Question: at which shear strain between [1-100] and [11-20] does the mean nearest-neighbour distance of AlBPN (P-6m2) reach 1.815 Å, within 0.001 Å? Answered by calculations with PET-MAD-S 1.6+D3(BJ) in UPET 0.3.1. Available settings for the runs: 0, +1.5, +3 and +4.5 %. No other values can be run.

Run 1, at 0 %, gives 1.819 Å. The starting setting was the end of the available range, and its value was too high. The search can move in one direction only. Next: +1.5 %, giving 1.815 Å. That meets the target 1.815 Å within tolerance. Search stopped after two runs.